Our task is to find, among 13 crystals that contain carbon, a crystal with a longitudinal speed of sound of 6.0 km/s, within 0.2 km/s. Each candidate is calculated in turn with r2SCAN, using VASP.

As a guide, the following table gives the known mean atomic mass of each candidate.

| candidate | structure | mean atomic mass (u) |
|---|---|---|
| Si3GeC2 | Cmc2_1 | 30.15 |
| InSiCN | P3m1 | 42.23 |
| HfCrC2 | P4/mmm | 63.63 |
| Sc3TlC | Pm-3m | 70.25 |
| ZrTiC2 | P4/mmm | 40.78 |
| Sc3PbC | Pm-3m | 70.82 |
| TaMo3C4 | Pm-3m | 64.61 |
| SiC | rock salt | 20.05 |
| Ta2C | CdI2 type | 124.64 |
| HfTiC2 | P4/mmm | 62.59 |
| Si5C | P3m1 | 25.41 |
| GeSiC2 | P-4m2 | 31.18 |
| Si3C | Cmcm | 24.07 |

Earlier results for crystals that contain carbon show that those with a higher mean atomic mass mostly have a lower longitudinal speed of sound, and this guides our choice among the candidates.

We start with HfTiC2, whose longitudinal speed of sound comes out as 7.5 km/s. Since the result is too high, Sc3PbC comes next. Its mean atomic mass of 70.82 u is higher. The calculation gives 5.8 km/s. This crystal thus meets the target of 6.0 km/s within the tolerance, and the search is complete after two runs.